### Selection from crystals of space group Pm that contain nitrogen by band gap

Calculations with LDA in CP2K 2026.2 were performed for one candidate at a time, to identify which of 13 crystals of space group Pm that contain nitrogen has a band gap of 0.913 eV within 0.100 eV. Atomic positions and cell parameters were taken from earlier relaxations with r2SCAN.

Known values of the mean atomic mass for the candidates are as follows.

```
candidate    mean atomic mass (u)
AlGa2BN4                     29.2
Sc2AlBN4                     23.0
ScIn3N4                      55.7
Si3Sn3N8                     39.5
ScAl3N4                      22.7
ScGa3N4                      38.8
Sc3Ga3In2N8                  42.9
Si3Ge3N8                     29.6
AlGaIn2N4                    47.8
Sc2Al3B3N8                   19.7
Y3Al3Ga2N8                   37.4
ScGaIn2N4                    50.0
Al3Ga3In2N8                  39.5
```

The choice of candidates relied on earlier results for crystals of space group Pm that contain nitrogen, in which the band gap is mostly smaller where the mean atomic mass is higher.

First, ScIn3N4 was calculated. The result is 0.708 eV.

The value lies below the target. ScGaIn2N4, whose mean atomic mass is lower at 50.0 u, was calculated next and gives 0.971 eV.

This crystal is the one sought, and the search ends after two runs.